Our aim was to find a candidate among 11 crystals of space group F-43m with a longitudinal speed of sound within 0.2 km/s of 5.6 km/s. The calculations were done one crystal at a time in SevenNet 0.13.0 with SevenNet-l3i5. From earlier calculations we already know the volume per atom for every candidate. These values are shown here:

<table>
<tr><th>candidate</th><th>volume per atom (Å³)</th></tr>
<tr><td>VFeIrGe</td><td>13.2</td></tr>
<tr><td>ZnIn4CdO8</td><td>13.9</td></tr>
<tr><td>ZnGa4CdO8</td><td>11.4</td></tr>
<tr><td>CsLiCrO4</td><td>20.4</td></tr>
<tr><td>MoTeBr</td><td>26.1</td></tr>
<tr><td>ZnAl4CdO8</td><td>10.3</td></tr>
<tr><td>MgAl4SnO8</td><td>10.9</td></tr>
<tr><td>TaCo4Mo</td><td>12.4</td></tr>
<tr><td>Na2AlIn</td><td>23.6</td></tr>
<tr><td>MgSc4ZnO8</td><td>12.2</td></tr>
<tr><td>CsLiMoO4</td><td>22.5</td></tr>
</table>

Earlier results for crystals of space group F-43m show that those with a larger volume per atom mostly have a lower longitudinal speed of sound. We used this to guide which candidate to try.

First we calculated MgSc4ZnO8: 7.7 km/s.

The value is above the target, so we picked CsLiCrO4, which has a larger volume per atom (20.4 Å³). Its result is 3.6 km/s.

The result is too low. VFeIrGe, with a volume per atom of 13.2 Å³, is a candidate with a smaller volume per atom, and it gives 4.7 km/s.

The value is below the target, so we picked TaCo4Mo, which has a smaller volume per atom (12.4 Å³). Its result is 5.5 km/s.

This crystal fits the target of 5.6 km/s, and the search ends after four runs.